Calculations with PBEsol in GPAW are used to find the strain along [100] under uniaxial stress that brings the transverse strain of BaY2MnO5 (Immm) to 0.216 %, within 0.040 %. Calculations are available only at the following settings: -1.6, -0.8, +0.8 and +1.6 %.

Starting at +0.8 %, the value comes out as −0.159 %. It is known that a crystal that is stretched in one direction usually shrinks across it. As the value is too low, the search moves to −1.6 % and obtains 0.374 %. A straight line through the last two runs reaches the target at about −0.89 %. The nearest available setting, −0.8 %, gives 0.214 %. This is within the tolerance, which ends the search after three runs.

The table lists each of these runs in sequence.

```
strain (%),transverse strain (%)
0.8,-0.159
-1.6,0.374
-0.8,0.214
```